Screening crystals of two elements for a chosen band gap

Which of 8 crystals of two elements has a band gap of 2.278 eV, within 0.100 eV? The band gap is calculated with BEEF-vdW in VASP 6.6.1, one candidate at a time. Before these calculations, all structures had been relaxed with HSE06.

For all candidates the mean atomic mass is known beforehand:

\begin{tabular}{lrr}
\hline
candidate & structure & mean atomic mass (u) \\
\hline
In2S3 & R-3c & 65.2 \\
GeC & P6\_3mc & 42.3 \\
TiO2 & P6\_3/mmc & 26.6 \\
SnO2 & Pbcn & 50.2 \\
SiC & P6\_3mc & 20.0 \\
Mg3N2 & R-3c & 20.2 \\
SiN2 & Pa-3 & 18.7 \\
SiO2 & P6\_3/mmc & 20.0 \\
\hline
\end{tabular}

Earlier results for crystals of two elements show that those with a higher mean atomic mass mostly have lower values of band gap. This guides the choice.

The first candidate is SnO2, with a band gap of 1.549 eV. The value is too low, so GeC is tried next for its lower mean atomic mass of 42.3 u. It gives 2.325 eV. This is the crystal that was looked for, and the search ends.